# Locating a crystal with a specified electron affinity among films that contain tellurium

Which of the 12 films that contain tellurium has an electron affinity of 4.079 eV, to within 0.040 eV? The electron affinity is calculated for one candidate at a time with HSE06@PBE in GPAW. The geometries used here were obtained from an earlier relaxation with PBE.

The candidates and their band gap, as found in earlier calculations, are as follows.

| candidate | crystal structure | film | band gap (eV) |
|---|---|---|---|
| Pb3TeSe2(100) | Immm | 8.9 Å | 1.276 |
| Mg2TeSe(001) | – | 12 Å, Se at the surface | 1.734 |
| ZnTe(110) | zinc blende | 17.5 Å | 2.198 |
| Cd2TeSe(11-20) | R3m | 9.1 Å | 1.945 |
| HfGeTe4(110) | Cmc2_1 | 11.5 Å | 0.962 |
| Ge2SnTeSe2(11-20) | P3m1 | 8.3 Å | 1.173 |
| Y2Te2O(11-20) | P-6m2 | 8.0 Å | 1.792 |
| CsKTe3(110) | Cmc2_1 | 6.9 Å | 1.819 |
| Al2TeC(11-20) | R3m | 9.2 Å | 1.216 |
| GaInTeSe(100) | C2 | 8.4 Å | 1.342 |
| Zn2CdTe3(11-20) | P3m1 | 6.7 Å | 2.347 |
| SrTe2(001) | Pa-3 | 7.9 Å | 2.368 |

The choice of candidate is guided by earlier results for films that contain tellurium: in these, the band gap and electron affinity mostly move in opposite directions, so a larger band gap points to a smaller electron affinity.

The calculation for ZnTe(110), the first candidate, yields an electron affinity of 3.472 eV.

As the value falls short of the target, a crystal with a smaller band gap is chosen next. This is GaInTeSe(100), at 1.342 eV, and the result is 3.868 eV.

The result lies below the target. We therefore move to a smaller band gap and try Ge2SnTeSe2(11-20) (1.173 eV), which gives 3.925 eV.

Too low. The next choice is HfGeTe4(110), whose band gap of 0.962 eV is smaller, and it yields 4.102 eV.

The value is close enough to 4.079 eV, so this is the crystal required.